**Pressure and the elastic constant C12 of NaBr (rock salt)**

At which pressure does the elastic constant C12 of NaBr (rock salt) come to 9 GPa, within a tolerance of 1 GPa? This is established through calculations with PBEsol using VASP. Only the settings 0, 2, 4 and 6 GPa are accessible to calculation.

A first calculation is carried out at 4 GPa and returns 16 GPa.

The result lies above the target. Since one run alone does not show which way to go, a further calculation follows at 0 GPa. It yields 9 GPa. The value falls within the accepted tolerance, which brings the search to an end after two runs.